Screening point defects in crystals that contain silicon by their defect formation energy

In this example we ask which of 8 point defects in crystals that contain silicon has a defect formation energy of 0.58 eV, within 0.10 eV. The defect formation energy is calculated for one candidate at a time, using PBE in SIESTA.

Before we begin, it is helpful to see the outward shift of the neighbours of each candidate. The values in the table come from earlier calculations.

```
candidate	crystal structure	defect	mean outward shift of neighbours (Å)
Si6SnC	R3m	Sn vacancy, cell of 31 atoms	-0.239
SiGe2Pb3	P3m1	Pb vacancy (next to 4 Ge), cell of 23 atoms	-0.916
TiPtSi	I-4m2	Si vacancy, −0.8% biaxial strain in the (001) plane, cell of 23 atoms	0.056
Si2Sn3	R-3m	Si vacancy (next to 4 Sn), cell of 29 atoms	-0.494
Si3C	P-4m2	C vacancy, cell of 31 atoms	-0.132
Si3N4	Fd-3m	Si vacancy (6-fold site), cell of 27 atoms	0.142
Li15Si4	I-43d	Li vacancy (13-fold site), cell of 37 atoms	-0.046
SiSn3O8	Cmmm	O vacancy (next to 3 Sn), cell of 23 atoms	-0.108
```

Within point defects in crystals that contain silicon, earlier results show that the defect formation energy is mostly higher when the outward shift of the neighbours is larger. This observation guides the choice that follows.

1. For the first run we choose the O vacancy in SiSn3O8, and obtain 3.57 eV.
2. We are above the target, so we look for a smaller outward shift of the neighbours. The choice falls on the Si vacancy in Si2Sn3, with -0.494 Å, which gives 0.75 eV.
3. This is too high, so we next choose a crystal with a smaller outward shift of the neighbours: the Pb vacancy in SiGe2Pb3, whose outward shift of the neighbours is -0.916 Å. It gives 0.65 eV.

This crystal therefore meets the target of 0.58 eV, and the search is complete. It took three runs.